Which of the crystals of space group R-3c meets the minimum direct gap requirement

We search 14 crystals of space group R-3c for a minimum direct gap of 4.95 eV within 0.10 eV, running r2SCAN in VASP 6.6.1 on one candidate after another. We relax all structures with PBEsol before these calculations.

Each candidate's mean atomic mass is already known and appears below.

| candidate | mean atomic mass (u) |
|---|---|
| PtPb4O6 | 101.8 |
| Ga2O3 | 37.5 |
| LaGaO3 | 51.3 |
| ScInO3 | 41.6 |
| Ba4ZrO6 | 67.0 |
| LiZn3SbO6 | 38.3 |
| AlGaS3 | 38.6 |
| AlInO3 | 38.0 |
| Rh2O3 | 50.8 |
| ScBO3 | 20.8 |
| YAlSe3 | 70.6 |
| ZrPb4O6 | 92.4 |
| Al2S3 | 30.0 |
| AlGaO3 | 28.9 |

Within crystals of space group R-3c, a higher mean atomic mass mostly means a smaller minimum direct gap, as earlier results show. This trend steers the selection.

The first calculation, for LiZn3SbO6, returns a minimum direct gap of 2.13 eV. That is too low, so the next candidate has a lower mean atomic mass: ScBO3, at 20.8 u. It gives 4.89 eV. That value meets the target, which identifies this crystal and ends the search.